We asked at which pressure the band gap of K2Te (antifluorite) reaches 2.33 eV, to within 0.02 eV, and answered this with LDA calculations in ABINIT 10.8.3. Before these calculations, the structures were relaxed with a different method, r2SCAN. Runs could be performed only at 0, 1, 2 and 4 GPa.

At 1 GPa, the first calculation yields 2.07 eV. This lies below the target. To learn in which direction the value changes, a second run was made at 4 GPa, giving 2.33 eV. With this, the target of 2.33 eV is met within the tolerance, and the search is finished after two runs.